We seek the biaxial strain in its plane at which Sn2SO (single layer) has a band gap of 1.294 eV, within 0.020 eV. The answer comes from PBEsol calculations in VASP. Only the settings -2, -1, 0, +1 and +2 % are available for runs.

The first run, at 0 %, gives 1.444 eV. The value is too high. A single run gives no direction, so we try +2 %. The result is 1.624 eV. Drawing a straight line through the last two results gives about −1.7 %. The run at −2 %, the nearest setting, yields 1.293 eV. The result lies within the tolerance. No further runs are needed.